For 8 crystals of space group C2/m, the question is which one has a minimum direct gap of 5.07 eV within 0.10 eV. Runs use MS2 with GPAW, one crystal at a time. The crystal structures were relaxed beforehand with r2SCAN. The mean atomic mass is already known for each candidate:

\begin{tabular}{lr}
\hline
candidate & mean atomic mass (u) \\
\hline
Si3Ge & 39 \\
Zr2Al2O7 & 32 \\
AlInCu2O4 & 42 \\
AlGaCu2O4 & 36 \\
Ca2TaBiO6 & 57 \\
C & 12 \\
ZrTiSn2S8 & 53 \\
Nb2O5 & 38 \\
\hline
\end{tabular}

Earlier results for crystals of space group C2/m show that those with a higher mean atomic mass mostly have a smaller minimum direct gap. This trend guides the choice of candidates, and it applies only to crystals of space group C2/m.

Starting with ZrTiSn2S8, the calculated minimum direct gap is 0.57 eV.

The result falls short of the target. Next is Zr2Al2O7, whose mean atomic mass is lower at 32 u, and it gives 3.94 eV.

This is too low, so a crystal with a lower mean atomic mass is next: C, with 12 u. It gives 5.11 eV.

The value lies within the tolerance, so this crystal is the answer to the search.